This section seeks the strain along [001] under uniaxial stress for which BaTiO3 (C222_1) attains a minimum direct gap of 2.291 eV, allowing a deviation of 0.004 eV. The minimum direct gap is calculated with PBE using GPAW 26.7.0. Runs were possible at 0, +0.5, +1 and +1.5 % only, and the discussion below is confined to these settings.

The search begins at 0 %, where the result is 2.204 eV. With the initial run placed at the end of the range and its result lying below the target, every remaining candidate setting lies on a single side. Of these, +1 % is taken next, and it gives 2.262 eV. Linear estimation from the two latest runs suggests a setting of about +1.50 %. The nearest available choice, +1.5 %, is calculated next and yields 2.290 eV. The deviation from the target is within the tolerance. The search is accordingly complete after three runs.